Here the target is a volume per atom of 19.053 Å³ for W2Se3S (P-3m1), within 0.020 Å³, and the quantity we vary is the pressure. Calculations are done with PBE+D3(BJ) in VASP 6.6.1. Keep in mind that calculations are available only at 0, 0.5, 1 and 1.5 GPa, so the answer has to be one of these settings.

Starting at 1.5 GPa, we find 18.729 Å³. So far the result is too low. Recall that pressure lowers the volume per atom. Following that, we try 0.5 GPa next and obtain 19.043 Å³. This is within the tolerance, so the search stops here.